For Sb2Se3 (Pnma), the question is which biaxial strain in the (100) plane gives an effective electron mass of 0.43 mₑ, to within 0.04 mₑ. It is answered with PBE+D3(BJ) calculations in VASP 6.6.1. Calculations are restricted to 0, +1.5, +3 and +4.5 %, with no values in between.

At 0 %, the first result is 0.51 mₑ.

The search began at one end of the range, where the value came out too high. Moving to the only side left, +1.5 % gives 0.30 mₑ.

No setting meets the target. 0 % and +1.5 % are neighbours, and 0.43 mₑ lies between their results, but neither is within the tolerance. The closest is 0 %, at 0.51 mₑ. A straight line between the two reaches 0.43 mₑ at about +0.6 %.